# Matching a target shear modulus within crystals of space group P1

Target: a shear modulus of 89 GPa, within 2 GPa. Candidates: 11 crystals of space group P1. Each is calculated in turn with PET-OMat-S in UPET. Earlier calculations give the volume per atom for every candidate. The table lists them.

\begin{tabular}{lr}
\hline
candidate & volume per atom (Å³) \\
\hline
Li2AlGaTeSe3 & 25.45 \\
NaAgBi2P4Se12 & 28.20 \\
MgZn3Ge2Sn2N8 & 12.93 \\
BeCu2GeTe3Se & 24.75 \\
Li4Al2Ga2Te5Se3 & 27.95 \\
ScAl6Ga3In2P12 & 22.19 \\
Ga4Ag4TeSeS6 & 23.61 \\
Y2Ga9InN12 & 13.12 \\
Zn3Cd2HgS6 & 23.10 \\
Zr3WO8 & 11.96 \\
Si8Ge3Sn & 22.23 \\
\hline
\end{tabular}

Among crystals of space group P1, a larger volume per atom mostly goes with a lower shear modulus. Earlier results show this. The search uses it as a guide.

The first calculation is for Zn3Cd2HgS6. The result is 23 GPa. Since the value is too low, Zr3WO8 follows. Its volume per atom of 11.96 Å³ is smaller. The calculation gives 89 GPa. This is the crystal looked for. The search concludes.